**Pressure as a control parameter for the density of Y2AgO4 (I4/mmm)**

The density of Y2AgO4 (I4/mmm) was calculated with VASP at the PBEsol level for several values of the pressure, until a value of 7.0 g/cm³ was reached within 0.1 g/cm³. Only the settings 0, 4, 8 and 16 GPa could be sampled in the calculations.

A first run at 0 GPa gave 6.4 g/cm³.

The value obtained so far was too low. Since pressure raises the density, the search moved to 8 GPa, which gave 6.7 g/cm³.

Linear estimation from the last two runs gives approximately 16.0 GPa. The calculation was therefore performed at 16 GPa, the nearest setting available, and gave 7.0 g/cm³.

Agreement within the tolerance was thereby reached after three runs, and the search was ended.

The table below gives all of the preceding runs, arranged in the order of their execution.

```
pressure (GPa),density (g/cm³)
0,6.4
8,6.7
16,7.0
```